## A crystal with the wanted substitution energy among zinc-doped crystals

Here is how I searched 14 zinc-doped crystals for a substitution energy of 0.927 eV, within 0.200 eV. The runs used r2SCAN in VASP, one candidate at a time. The table lists the distance to the site's neighbours of every candidate. These values come from earlier calculations.

```
candidate   crystal structure                      defect  mean distance to neighbours (Å)
Ba2AlSbO6               Fm-3m  Zn-doped, cell of 40 atoms                             2.08
CaAl2             cubic Laves  Zn-doped, cell of 24 atoms                             2.80
CdS                 rock salt  Zn-doped, cell of 32 atoms                             2.67
TiNbAl2Ru4             P4/mmm  Zn-doped, cell of 32 atoms                             2.65
InAgSe2                  R-3m  Zn-doped, cell of 28 atoms                             2.70
AlInSbAs                  R3m  Zn-doped, cell of 28 atoms                             2.58
SiC                  wurtzite  Zn-doped, cell of 36 atoms                             2.04
CaLaAlO4                 I4mm  Zn-doped, cell of 35 atoms                             1.95
Al5Mo                  P6_322  Zn-doped, cell of 36 atoms                             2.76
Ga3Pt5                   Cmmm  Zn-doped, cell of 32 atoms                             2.78
Ag                        hcp  Zn-doped, cell of 36 atoms                             2.87
AuPt3                    Cmmm  Zn-doped, cell of 32 atoms                             2.77
CaLiP                   P-62m  Zn-doped, cell of 27 atoms                             2.99
Al3Ga3PN5                P3m1  Zn-doped, cell of 36 atoms                             2.08
```

Earlier results help here. For zinc-doped crystals, those with a larger distance to the site's neighbours mostly show a lower substitution energy. So the distance to the site's neighbours guides the search.

First up was Zn-doped Al3Ga3PN5. The result was 2.311 eV. The result was above the target. So I went to a larger distance to the site's neighbours and chose Zn-doped AlInSbAs (2.58 Å). That gave 0.920 eV. This one fits, so I stopped here.